Finding a crystal with a target maximum gap near the Fermi level among nitrogen-doped crystals

I ask which of 12 nitrogen-doped crystals has a maximum gap near the Fermi level of 2.8 eV, within 0.1 eV, and calculate the maximum gap near the Fermi level one candidate at a time with PBEsol in Quantum ESPRESSO. From earlier calculations, I have the following values of change in volume per atom for the candidates.

```
candidate  crystal structure                                                                defect  change in volume (%)
Ca3SiO5                  R3m                                             N-doped, cell of 27 atoms                  0.68
MgZnO2                  R-3m                                             N-doped, cell of 28 atoms                  0.41
HfSi4C5                  I-4                                             N-doped, cell of 40 atoms                 −0.56
GeO2                P4_2/mnm      N-doped, −2% biaxial strain in the (001) plane, cell of 24 atoms                  0.52
SiC                 wurtzite  N-doped, −0.75% biaxial strain in the (0001) plane, cell of 36 atoms                 −0.21
ZnO                 wurtzite                                             N-doped, cell of 36 atoms                 −0.06
VTl3S4                 I-43m                                             N-doped, cell of 32 atoms                 −2.72
Ba2ZrTiO6               P4mm                                             N-doped, cell of 40 atoms                  0.17
HfO2                  P2_1/c                                             N-doped, cell of 24 atoms                  0.65
Mg5ZnO6                 C2/m                                             N-doped, cell of 24 atoms                  0.66
ZrSi3O8                   C2                                             N-doped, cell of 24 atoms                  1.97
YTaO4                   P2_1                                             N-doped, cell of 24 atoms                  1.12
```

I guide the selection by a trend seen in earlier results for nitrogen-doped crystals: a larger change in volume per atom mostly comes with a larger maximum gap near the Fermi level.

The first candidate is N-doped HfSi4C5, for which I obtain 1.6 eV.

With the result below the target, I move to N-doped Mg5ZnO6, whose change in volume per atom of 0.66 % is larger. The calculation gives 2.8 eV.

The value agrees with 2.8 eV within the tolerance, so this crystal is the answer to the search.